# Which biaxial strain in the (0001) plane gives Si3N4 (P6_3/m) the wanted minimum direct gap

Search for Si3N4 (P6_3/m): at what biaxial strain in the (0001) plane is the minimum direct gap equal to 4.46 eV, within 0.01 eV? Each run is a PBE+D3 calculation in CP2K. Runs are available only at -1.5, -0.75, 0, +0.75 and +1.5 %.

The search starts at 0 %. The result is 4.40 eV.

The value is below the target. With one run the direction is not known, so the second run is at -1.5 %. Result: 4.23 eV.

A linear estimate from the last two runs puts the target at about +0.53 %. The next run is at +0.75 %, the nearest setting. Result: 4.46 eV.

That is close enough to 4.46 eV. Search done after three runs.